The target for Nb2C (CdI2 type) is a mean nearest-neighbour distance of 2.155 Å, within 0.001 Å. The setting to find is the pressure, and PBEsol calculations in the unnamed plane-wave code are used for it. The available settings are 0, 3, 6 and 12 GPa, and no others.

The first run, at 0 GPa, gives 2.180 Å.

We are too high at the moment. Since pressure usually brings the atoms closer together, 3 GPa is the sensible next step. It comes out at 2.174 Å.

Going by a straight line through the last two results, the target should be near 12.5 GPa. At 12 GPa, the nearest setting, we get 2.155 Å.

That matches 2.155 Å within the tolerance, so no more runs are needed.